From a set of 9 crystals of space group P2/m, a crystal with a bulk modulus of 44 GPa, within 7 GPa, is to be found. For this, SevenNet-l3i5+D3(BJ) calculations in SevenNet are carried out on one candidate after another. The formation energy of each candidate is known from earlier calculations and is listed below.

```
candidate  formation energy (eV/atom)
RbY2AgF8                      −3.4309
SiGeSn2O8                     −1.8953
Si2GeSnO8                     −2.1498
YSc5N6                        −2.0453
PtSnS4                        −0.4866
BiSbTe3                       −0.1949
AlInCu2O4                     −1.5613
Sc5AlN6                       −1.9424
Sc5InN6                       −1.7327
```

Among crystals of space group P2/m, earlier results indicate that a higher formation energy mostly goes with a lower bulk modulus. The search uses this as a guide.

For Sc5AlN6, the first candidate, the result is 216 GPa. As the value is too high, a candidate with a higher formation energy is selected, namely BiSbTe3, with −0.1949 eV/atom. Its result is 38 GPa. The crystal thus meets the target of 44 GPa, and the search concludes.